Exercise: which of 15 crystals that contain carbon has an elastic constant C33 of 167 GPa, within 10 GPa? The elastic constant C33 is calculated with PET-OMat-S in UPET, one candidate at a time. We already know the formation energy of every candidate from earlier calculations. The values are as follows.

| candidate | structure | formation energy (eV/atom) |
|---|---|---|
| AlMo4C3 | P6_3/mmc | -0.0767 |
| Ti3Al2W3C4 | P-3m1 | -0.5009 |
| NbAlC2 | P6_3mc | 0.0751 |
| TiAlWC | P-3m1 | -0.4052 |
| ZrTiCrC | P-6m2 | -0.1692 |
| Mg6Zn2CN | P4/mmm | -0.0966 |
| Cd2Fe3Co3C2 | P4mm | 0.1121 |
| Y2MgC2 | P-6m2 | 0.1622 |
| Zr8Al4CN3 | P-3m1 | -1.0215 |
| HfTi2C2N | P-3m1 | -1.2057 |
| Zr2TaSiC2 | P3m1 | -0.7885 |
| In2CS | R3m | 0.2480 |
| Zr5TaSi2C4 | P-3m1 | -0.8258 |
| Ti2AlMoC2 | P6_3mc | -0.6672 |
| Hf3Nb3CN5 | P4mm | -1.2825 |

Among crystals that contain carbon, a higher formation energy mostly goes with a lower elastic constant C33. This is known from earlier results, and it guides our choice. Start with Zr8Al4CN3. Its elastic constant C33 is 220 GPa. We are too high. A crystal with a higher formation energy should help. Zr2TaSiC2 has -0.7885 eV/atom and gives 305 GPa. The value for Zr2TaSiC2 went away from the target. The formation energy is clearly not the only factor. The search continues. We are too high. A crystal with a higher formation energy should help. ZrTiCrC has -0.1692 eV/atom and gives 204 GPa. The last two results define a straight line. On it, the target falls at a formation energy of about 0.0577 eV/atom. NbAlC2 comes closest, with 0.0751 eV/atom, and gives 161 GPa. This crystal meets the target of 167 GPa. We stop after four runs.